Search over pressure for YAgSO (I-4m2). Goal: lattice parameter a = 5.18 Å within 0.01 Å. Runs: PBE, VASP 6.6.1. Runs are available only at 0, 2, 4 and 6 GPa.

First run at 6 GPa gives 5.13 Å. Value so far is too low. Since pressure usually shortens the lattice parameters, the next setting is 2 GPa, which gives 5.19 Å. This is within the tolerance around the target of 5.18 Å, so the search ends here after two runs. Interpolated setting for exactly 5.18 Å: about 2.67 GPa.